### Finding a crystal with a set density among crystals that contain fluorine

Which of 10 crystals that contain fluorine reaches a density of 3.64 g/cm³, within 0.20 g/cm³? We answer this with vdW-DF-C09 in SIESTA, calculating one candidate at a time. The mean atomic mass is available in advance for every candidate and appears in the table below.

```
candidate	mean atomic mass (u)
KFeF3 (I4/mcm)	30.39
NaPF6 (Fm-3m)	20.99
SrClF (P4/nmm)	47.36
KNiF3 (I4/mcm)	30.96
ZnPtF6 (R-3)	46.81
KCrF3 (I4/mcm)	29.62
KMgF3 (cubic perovskite)	24.08
YH2F (P4/mmm)	27.48
NiPtF6 (R-3)	45.97
SrPbF4 (P4/nmm)	61.80
```

For crystals that contain fluorine, earlier results link a higher mean atomic mass to a higher density in most cases, and the choice of the next candidate follows this trend. We start with SrClF, whose density comes out as 4.14 g/cm³. The result exceeds the target. We pick NiPtF6, with a lower mean atomic mass of 45.97 u, and obtain 6.70 g/cm³. The result for NiPtF6 moves away from the target, against the rule of thumb, so the mean atomic mass is not all that counts. To bring the value down, the next candidate is NaPF6, with a lower mean atomic mass of 20.99 u. It gives 2.44 g/cm³. The last two results, joined by a straight line, point to a mean atomic mass of about 28.03 u. Of the candidates left, YH2F lies closest with 27.48 u. It gives 2.36 g/cm³. The rule of thumb fails for YH2F, whose result moves away from the target. Other factors besides the mean atomic mass matter. Since the value is too low, we move to a higher mean atomic mass and calculate KFeF3 (30.39 u), which yields 3.74 g/cm³. With this result inside the tolerance, the search is complete.